For Ga2In3As4P (Imm2), the goal is a mean nearest-neighbour distance of 2.5125 Å within 0.0010 Å, and LDA calculations in SIESTA are used to find the shear strain between [001] and [010] that achieves it. Runs were possible at 0, +2.25, +4.5 and +6.75 % and at no other settings, which limits the question to these points.

At +4.5 %, the initial run gives 2.5053 Å. The result lies below the target, and with only one run the direction is unknown, so a second run follows at +6.75 %, giving 2.4990 Å. The straight line through the two latest points crosses the target at about +1.9 %, and the nearest available setting, +2.25 %, yields 2.5119 Å. That is close enough to the target of 2.5125 Å, and the search is complete after three runs.